The aim is to find the biaxial strain in the (10-10) plane that gives Cd2SiSnO6 (R3) a minimum direct gap of 1.82 eV, to within 0.01 eV. We run calculations with PBEsol in GPAW to find it. The runs are limited to -3.6, -2.4, -1.2 and 0 %.

We start at 0 %. The result is 1.69 eV. The search started at one end of the range, and the result was too low. That leaves only the settings on one side. I chose -1.2 % for the next run. The result was 1.74 eV.

A straight line through the last two runs reaches the target at about -3.1 %. The nearest setting we can use is -3.6 %. It gives 1.82 eV. This is within the tolerance, and the search is finished.